At which pressure does the maximum atomic spin moment of CrPtTe4 (P2/m) come to 3.06 μB, within 0.01 μB? Calculations with r2SCAN in VASP 6.6.1 answer this. The structures used here come from an earlier relaxation with rev-vdW-DF2. Runs are available only at the following settings: 0, 2, 4 and 8 GPa.

At 0 GPa, the starting point, the result is 3.08 μB.

Since the first value, taken at one end of the available settings, was too high, the remaining candidates all lie on a single side. Next comes 4 GPa, and it gives 3.02 μB.

Drawing a straight line through the last two results puts the target near 1.3 GPa. The closest setting on offer is 2 GPa, and it gives 3.05 μB.

That is within the tolerance, so the search ends here.